Finding a crystal with a given change in volume per atom among point defects in crystals that contain oxygen

This section identifies which of 10 point defects in crystals that contain oxygen has a change in volume per atom of 3.7 %, within 0.2 %. We calculated candidates one by one with r2SCAN in the unnamed code. Earlier calculations give the distance to the site's neighbours of every candidate. These values are listed below.

```
candidate  crystal structure                      defect  mean distance to neighbours (Å)
HfO2                P4_2/nmc                    6.25% Fe                           1.8053
TaNO                  P2_1/c  As-doped, cell of 24 atoms                           2.3337
AlGaIn2O6              P-6m2  Pb-doped, cell of 40 atoms                           2.3009
TiAl2O5                 Cmcm   S-doped, cell of 48 atoms                           2.2485
SiGeO4                C222_1   P-doped, cell of 24 atoms                           2.2403
MgVO3                   Cmcm   N-doped, cell of 40 atoms                           1.5873
LiC2O2                  C2/m  Si-doped, cell of 50 atoms                           1.5536
NiMoO4                  P2/c  Ga-doped, cell of 24 atoms                           1.9896
Li2ScInO4              I-4m2  Na-doped, cell of 32 atoms                           2.2424
NiO                     R-3m   V-doped, cell of 52 atoms                           2.1179
```

The choice of candidates followed a trend from earlier results for point defects in crystals that contain oxygen. In these, the distance to the site's neighbours and the change in volume per atom mostly rise together.

The first calculation, for Pb-doped AlGaIn2O6, gives 1.6 %. The result falls short of the target. As-doped TaNO, with its larger distance to the site's neighbours of 2.3337 Å, gives 3.8 %. With 3.8 %, As-doped TaNO meets the target. This took two runs.